Search for SnSiO4 (Pmn2_1): at what biaxial strain in the (001) plane is the volume per atom equal to 10.04 Å³, within 0.01 Å³? Each run is a vdW-DF-C09 calculation in SIESTA 5.4.2. Runs are available only at -1, -0.5, 0, +0.5 and +1 %.

At 0 %, the first run gives 10.13 Å³. Current value: too high. It is known that stretching a crystal usually gives it more volume. That points to −0.5 %, which gives 10.08 Å³. A straight line through the last two runs reaches the target at about −0.90 %. The nearest setting available is −1 %. It gives 10.04 Å³. This meets the target of 10.04 Å³. No further runs.